# Screening crystals of space group P4mm for a chosen value of the formation energy

This section seeks, among 9 crystals of space group P4mm, one whose formation energy is -1.23 eV/atom within 0.10 eV/atom. Each candidate is calculated in turn with SevenNet-l3i5 in SevenNet. The mean atomic mass is already known for every candidate and is listed below.

```
candidate	mean atomic mass (u)
SrZrPd4Si4	71.69
Fe3NiPtIr	102.25
Mn3Co3Sn2	72.38
NaInO2	42.45
ZrSnO3	51.59
Al3CoNiPt	65.61
Mg2HfTiO6	37.10
VWSi3Ge	65.28
CdFeIrPb	141.92
```

As earlier results for crystals of space group P4mm show, those with a higher mean atomic mass tend to have a higher formation energy, which serves as a guide in choosing candidates. A first calculation for Fe3NiPtIr yields -0.08 eV/atom. To bring the value down, the next candidate is Al3CoNiPt, whose mean atomic mass is lower at 65.61 u. The result is -0.76 eV/atom. Drawing a straight line through the last two results places the target near a mean atomic mass of 40.29 u. The closest remaining candidate is NaInO2, with 42.45 u, which yields -1.20 eV/atom. Since the result is close enough to the target of -1.23 eV/atom, this is the crystal sought, found after three runs.